### Finding a crystal with a chosen lattice parameter c among crystals of space group Pmmm that contain silicon

Which of 12 crystals of space group Pmmm that contain silicon has a lattice parameter c of 7.71 Å, within 0.06 Å? We calculate the lattice parameter c with SevenNet-0 in SevenNet, one candidate after another.

The mean atomic mass of each candidate is already known and appears in the following table.

| candidate | mean atomic mass (u) |
|---|---|
| SiGeSn2O8 | 38.8 |
| ZrSiGe2O8 | 32.7 |
| SiSn3O8 | 42.7 |
| Ti2SiSnO8 | 30.9 |
| SiGeO4 | 27.5 |
| HfSi2SnS8 | 50.8 |
| ZrSiO4 | 30.6 |
| CoNiPd2Si8 | 46.3 |
| ZrHfSiSnO8 | 45.4 |
| HfTiSi2O8 | 34.2 |
| CoPd3Si8 | 50.2 |
| TiSi2SnO8 | 29.2 |

Earlier results establish a rule that holds for crystals of space group Pmmm that contain silicon: the mean atomic mass and the lattice parameter c mostly rise together. This rule steers the search.

The first candidate is CoPd3Si8, and its lattice parameter c comes out as 7.92 Å. This is too high, so we turn to a crystal with a lower mean atomic mass: CoNiPd2Si8, with 46.3 u, which gives 7.71 Å. CoNiPd2Si8 meets the target with 7.71 Å, after two runs.